Which of the 12 crystals of space group R3m has a maximum zone-centre phonon frequency without LO shift of 511.55 cm⁻¹, to within 20.00 cm⁻¹? Calculations with PBEsol in VASP answer this, taking one candidate at a time. Known mean nearest-neighbour distance of the candidates (earlier calculations):

\begin{tabular}{lr}
\hline
candidate & mean nearest-neighbour distance (Å) \\
\hline
ZnAlPS & 2.3149 \\
ScGaO3 & 2.0251 \\
Sc2ZnO4 & 2.0281 \\
KNbO3 & 2.0724 \\
CdPbTe2 & 2.8841 \\
Ga3AlN4 & 1.9243 \\
ZnBeSe2 & 2.2789 \\
GaIn4Sb2P3 & 2.5763 \\
B2PN & 1.6836 \\
B5As2P3 & 1.9727 \\
ZnAlAsSe & 2.4289 \\
Zn3BeSeS3 & 2.2739 \\
\hline
\end{tabular}

Rule from earlier results, limited to crystals of space group R3m: a larger mean nearest-neighbour distance mostly goes with a lower maximum zone-centre phonon frequency without LO shift. This rule guides the choice.

The first candidate is Zn3BeSeS3, with a maximum zone-centre phonon frequency without LO shift of 591.11 cm⁻¹. The value is above the target, which calls for a larger mean nearest-neighbour distance. ZnAlPS, at 2.3149 Å, gives 452.78 cm⁻¹. Too low. Next: ZnBeSe2, with a smaller mean nearest-neighbour distance (2.2789 Å). Result: 513.84 cm⁻¹. With this result the crystal matches the target of 511.55 cm⁻¹ within the tolerance, and the search stops.